Our question: at what pressure does the change in volume per atom of GeO2 (rutile) reach -4.64 %, within 0.20 %? We answer it with LDA calculations in SIESTA 5.4.2. The answer must come from the settings we can actually run. Those are 4, 8, 12 and 16 GPa, and only those.

We begin with a run at 8 GPa. It returns -3.22 %. The result lies above the target. One run gives no direction, so we test 16 GPa. That gives -5.90 %. A linear estimate gives about 12.2 GPa. We pick 12 GPa, the closest available setting. The run gives -4.61 %. That meets the tolerance. No further runs are needed.